Biaxial strain in the (001) plane and the Fermi velocity of TiMo (Cmmm)

This section determines the biaxial strain in the (001) plane at which the Fermi velocity of TiMo (Cmmm) reaches 4.70 ×10⁵ m/s, within 0.02 ×10⁵ m/s, using r2SCAN calculations in GPAW. Calculations are available only at the settings -1.5, -0.75, 0, +0.75 and +1.5 %.

At -1.5 %, the initial run gives 4.48 ×10⁵ m/s. The value from the first run, made at the end of the available range, is too low. The search accordingly moves to the settings that remain on one side, beginning with 0 %, which gives 4.70 ×10⁵ m/s. With the result inside the tolerance, the search is complete after two runs.